**Finding the shear strain between [0001] and [11-20] that gives SiGe3 (R3m) the minimum direct gap we want**

At which shear strain between [0001] and [11-20] does SiGe3 (R3m) reach a minimum direct gap of 0.36 eV, within 0.01 eV? I worked this out with revTPSS calculations in VASP 6.6.1. Keep in mind that the calculations can only be done at 0, +1.2, +2.4 and +3.6 %.

The first run, at +3.6 %, gave 0.31 eV. Because the starting run was at the edge of the settings and fell short, the candidates narrowed to one side. Running +1.2 % gave 0.40 eV. A linear estimate from the last two runs gives about +2.3 %. Running at +2.4 %, the nearest setting available, gave 0.36 eV. This lands close enough to the target of 0.36 eV, and the search ended after three runs.